To find the biaxial strain in the (111) plane that gives MgO (rock salt) a volume per atom of 9.41 Å³ within 0.03 Å³, I ran LDA calculations in SIESTA 5.4.2. Runs are possible only at 0, +1.5, +3 and +4.5 %.

Starting at 0 % gives 9.17 Å³. The value so far is too low. Since stretching a crystal usually gives it more volume, the next run was +1.5 %, which gave 9.40 Å³. +1.5 % gives 9.40 Å³, which meets the target. The search took two runs.